Picking a crystal with a set Young's modulus from crystals that contain titanium

Among 13 crystals that contain titanium, which one reaches a Young's modulus of 253.99 GPa, within 10.00 GPa? Candidates are calculated one by one with PET-OMat-S in UPET. The table below lists the formation energy of each candidate, as known from earlier calculations.

<table>
<tr><th>candidate</th><th>structure</th><th>formation energy (eV/atom)</th></tr>
<tr><td>TiNbCu</td><td>P4/nmm</td><td>−0.08</td></tr>
<tr><td>Ti3TaSi6Ge2</td><td>C2</td><td>−0.48</td></tr>
<tr><td>HfTiN2</td><td>P2/m</td><td>−1.78</td></tr>
<tr><td>Ti3AlCu2</td><td>P4/mmm</td><td>−0.18</td></tr>
<tr><td>TiTa2VGe4</td><td>P2/m</td><td>−0.06</td></tr>
<tr><td>Ti4ZnGaC2</td><td>P-6m2</td><td>−0.69</td></tr>
<tr><td>HfTiCN</td><td>Pm</td><td>−1.37</td></tr>
<tr><td>TiTaCN</td><td>Pmm2</td><td>−0.76</td></tr>
<tr><td>Zr2TiPdSi4</td><td>Pm</td><td>−0.66</td></tr>
<tr><td>Ti4NiPt3Si4</td><td>P-43m</td><td>−0.89</td></tr>
<tr><td>TiGa5Fe2</td><td>I4/mmm</td><td>−0.20</td></tr>
<tr><td>HfTiTa2Nb2C6</td><td>P3m1</td><td>−0.73</td></tr>
<tr><td>TiNbSi2Ge2</td><td>C2</td><td>−0.45</td></tr>
</table>

For crystals that contain titanium, earlier results suggest that a higher formation energy usually comes with a lower Young's modulus, so the choice follows that trend. The first candidate is TiTaCN, and its Young's modulus comes out as 340.09 GPa. Too high. Moving to a higher formation energy, the next candidate is Ti3TaSi6Ge2 at −0.48 eV/atom, giving 248.83 GPa. This one is within tolerance: Ti3TaSi6Ge2 at 248.83 GPa. That makes two runs in all.